Screening of films with (11-20) faces that contain nitrogen for a chosen ionisation energy

This section looks among 8 films with (11-20) faces that contain nitrogen for one whose ionisation energy lies within 0.030 eV of 5.380 eV. Each candidate was calculated in turn with PBE+D3(BJ) in CP2K. I took the structures from an earlier relaxation with PBEsol. The table below lists the band gap of each candidate, taken from earlier calculations.

| candidate | crystal structure | film | band gap (eV) |
|---|---|---|---|
| GaAlN2(11-20) | P3m1 | 7.9 Å | 2.219 |
| AlBN2(11-20) | P3m1 | 7.1 Å | 2.434 |
| GaIn2N3(11-20) | P3m1 | 3.4 Å | 1.361 |
| MgGeN2(11-20) | P3m1 | 9.6 Å | 0.819 |
| Al2PN(11-20) | R3m | 6.9 Å | 1.372 |
| In2AsN(11-20) | P3m1 | 5.8 Å | 0.361 |
| In2PN(11-20) | P3m1 | 5.7 Å | 0.617 |
| Al3P2N(11-20) | P3m1 | 3.6 Å | 1.778 |

Earlier results for films with (11-20) faces that contain nitrogen show that those with a larger band gap mostly have a higher ionisation energy, and I used this to guide the choice.

1. I began with GaAlN2(11-20), which gave 5.738 eV.
2. As the result was above the target, the next candidate needed a smaller band gap. Al2PN(11-20), with 1.372 eV, gave 5.380 eV.

That places the crystal within the tolerance, and the search among the candidates ended there.